Calculations with HSE06, carried out in the unnamed plane-wave code, are used to find the share of Cd replaced by Bi that brings the lattice parameter b of Cd2Sn2Sb3P (C2) to 6.610 Å, within 0.009 Å. Runs exist for 0, 8.33, 12.5 and 25 % only.

At 8.33 %, the starting point, the result is 6.487 Å. The result falls short of the target. To find the direction, a second run follows at 25 % and yields 6.616 Å. With that, the result lies within the tolerance, and the search stops after two runs. By interpolation, the setting for exactly 6.610 Å is about 24.22 %.